Picking a crystal by its shear modulus among crystals of space group Pm-3m

So we have 11 crystals of space group Pm-3m to pick from. Target shear modulus: 26 GPa, tolerance 5 GPa. Calculations are SevenNet-l3i5 in SevenNet, one crystal at a time.

The table below shows the volume per atom for each candidate. We have these from earlier calculations.

```
candidate    volume per atom (Å³)
Ti3AlN4                       9.4
Pt4SeS3                      17.1
Mn3In4Ni8Re                  13.9
Zr3NbN4                      12.0
La3InO                       26.8
Zr3HfN4                      12.1
Al3NiN                       11.9
Hf3NbN4                      11.5
Zr3HfC4                      13.0
Ti3NbN4                      10.0
W3SnC                        15.3
```

For crystals of space group Pm-3m, a larger volume per atom mostly goes with a lower shear modulus. That is what earlier results show. So it guides our choice. First candidate: Zr3HfC4. Result: 155 GPa. Above target. Next is La3InO, whose volume per atom is larger, at 26.8 Å³. We get 18 GPa. The value is too low, so we move to a smaller volume per atom. We take Pt4SeS3 (17.1 Å³) and get 24 GPa. Good. This is the crystal we wanted.